The target is a band gap of 0.81 eV for PbTe (rock salt), with a tolerance of 0.02 eV. The setting to be varied is the biaxial strain in the (111) plane. All runs use HSE06 in PySCF. Before these calculations, all structures were relaxed with LDA. Runs are possible at 0, +0.8, +1.6 and +2.4 %, and at no other setting.

The search starts at 0 %, which gives 1.01 eV. The value from the first run is too high. That run used the outermost setting, so nothing lies further in that direction. We therefore turn to +0.8 %, and obtain 0.90 eV.

On a linear estimate, the target lies at about +1.45 %. The nearest setting we can use is +1.6 %. There the value is 0.80 eV. This is within the tolerance. No further run is needed.